Which of 12 crystals that contain lanthanum has a band gap of 3.0 eV, within 0.1 eV? We calculate the band gap for one candidate at a time, with vdW-DF-cx in SIESTA. Here is the formation energy of each candidate, as known from earlier calculations.

```
candidate,formation energy (eV/atom)
LaCuO3 (cubic perovskite),-2.24
La2ScTa (Pmm2),0.45
LaAl2BiO6 (P4/nbm),-3.03
KLaSn2O6 (P4/mmm),-2.36
LaAu3 (Fm-3m),-0.65
La2SO2 (P-3m1),-3.40
La3YI4O4 (I4mm),-3.10
LiLa4AuO8 (Cmmm),-2.83
La2AlCu (P4/mmm),-0.18
LaYAg2W4O16 (C2),-2.44
K3LaBr6 (Fm-3m),-2.07
LaIn3 (Cu3Au type),-0.50
```

Earlier results for crystals that contain lanthanum show that those with a higher formation energy mostly have a smaller band gap. We use this to guide the choice.

The first candidate is LaCuO3. Its band gap comes out as 0.0 eV. Too low. La2SO2 has a lower formation energy, -3.40 eV/atom. Its result is 3.0 eV. So this crystal is the one we want. The search ends.